Screening crystals that contain chromium by band gap

We looked for a crystal among 15 crystals that contain chromium whose band gap is 1.131 eV, within 0.050 eV, calculating one candidate at a time using r2SCAN in GPAW 26.7.0. The geometries used here come from an earlier relaxation with rev-vdW-DF2, not with the method that produced the tabulated values.

Below are the candidates with their mean atomic mass, a property known in advance.

```json
[
  {"candidate": "CrWTe4 (P-6m2)", "mean atomic mass (u)": 124},
  {"candidate": "CrPS4 (C2/m)", "mean atomic mass (u)": 35},
  {"candidate": "CrGaS2Br2 (Pmm2)", "mean atomic mass (u)": 58},
  {"candidate": "MnCrP2S6 (C2)", "mean atomic mass (u)": 36},
  {"candidate": "TaCrAs2Cl2 (P-6m2)", "mean atomic mass (u)": 76},
  {"candidate": "CrTeSe (P3m1)", "mean atomic mass (u)": 86},
  {"candidate": "CrMoSe4 (P-6m2)", "mean atomic mass (u)": 77},
  {"candidate": "NbCrAs2Cl2 (P-6m2)", "mean atomic mass (u)": 61},
  {"candidate": "CrCl3 (R-3)", "mean atomic mass (u)": 40},
  {"candidate": "CrSBr (Pmmn)", "mean atomic mass (u)": 55},
  {"candidate": "CrWSe4 (P-6m2)", "mean atomic mass (u)": 92},
  {"candidate": "CrMoTe4 (P-6m2)", "mean atomic mass (u)": 110},
  {"candidate": "TaCrTe4 (P-6m2)", "mean atomic mass (u)": 124},
  {"candidate": "CrMoS4 (P-6m2)", "mean atomic mass (u)": 46},
  {"candidate": "CrGaS2I2 (Pmm2)", "mean atomic mass (u)": 73}
]
```

The choice is guided by earlier results for crystals that contain chromium. In these, crystals with a higher mean atomic mass mostly have a smaller band gap.

First in line is CrWTe4. Its band gap is 0.000 eV.

Since the value is too low, the next candidate should have a lower mean atomic mass. That is CrGaS2I2, at 73 u, and it yields 0.872 eV.

A linear estimate from the last two results points to a mean atomic mass near 58 u. The closest remaining candidate is CrGaS2Br2, at 58 u, which yields 1.026 eV.

Drawing a straight line through the two most recent results gives a mean atomic mass of roughly 48 u. Among those left, CrMoS4 (46 u) is nearest, and its result is 0.276 eV.

Contrary to the rule of thumb, CrMoS4 took the value further from the target. The mean atomic mass is evidently not the only factor, so the search carries on. Since the value is too low, the next candidate should have a lower mean atomic mass. That is CrPS4, at 35 u, and it yields 1.132 eV.

This crystal is the one we were looking for, so the search stops here.